Screening crystals that contain tin for Young's modulus

Calculations with LDA in CP2K, carried out for one candidate at a time, are used to find which of 11 crystals that contain tin has a Young's modulus of 253.7 GPa within 8.0 GPa.

Earlier calculations give the formation energy of each candidate, as listed in the following table.

```
candidate          formation energy (eV/atom)
CsSnAs (P6_3mc)                       -0.4027
SnO (P4/nmm)                          -1.3872
GeSnBi2Te5 (R3m)                      -0.1596
Ge3Sn (P-4m2)                          0.0491
SnC (wurtzite)                         0.8255
Si5Sn3 (P-4m2)                         0.1373
SnPb2Te2S (P-3m1)                     -0.3918
CdSnSb2 (I-42d)                       -0.0006
Si3SnC2 (P321)                         0.3134
SnPb2TeS2 (C2/c)                      -0.4441
ZnNiSn2 (P-3m1)                       -0.1065
```

Earlier calculations on crystals that contain tin indicate that formation energy and Young's modulus mostly rise together: a higher formation energy usually accompanies a higher Young's modulus. The candidates are chosen accordingly.

The search begins with GeSnBi2Te5, whose Young's modulus comes out as 44.2 GPa.

A result below the target calls for a crystal with a higher formation energy. The next candidate, SnC (0.8255 eV/atom), gives 259.2 GPa.

The result matches the target of 253.7 GPa within the tolerance, so this is the crystal that was looked for.